### Reaching a chosen minimum optical phonon frequency in Al2Pt (antifluorite) by adjusting pressure

The question here concerns Al2Pt (antifluorite): what pressure brings its minimum optical phonon frequency to 228.3 cm⁻¹, give or take 0.9 cm⁻¹? Calculations with EAM, carried out in LAMMPS 22 Jul 2025, provide the answer. For this question we are restricted to runs at 0, 1.5, 3 and 4.5 GPa.

Starting at 0 GPa, we obtain 214.8 cm⁻¹. With the first setting at the end of the range giving a value that is too low, there is only one direction left in which to look. The search therefore continues with 1.5 GPa, which yields 220.7 cm⁻¹. A linear estimate from the last two runs places the target at roughly 3.4 GPa, so the next run is at the nearest available setting, 3 GPa. It gives 225.8 cm⁻¹. The direction was correct but the step not large enough, so we continue to 4.5 GPa, which gives 230.2 cm⁻¹. In the end, no setting qualifies. The target of 228.3 cm⁻¹ falls between the results for the adjacent settings 3 GPa and 4.5 GPa, and both lie outside the tolerance. The closest result belongs to 4.5 GPa, namely 230.2 cm⁻¹, and linear interpolation between the two indicates that the target would be met at about 3.9 GPa.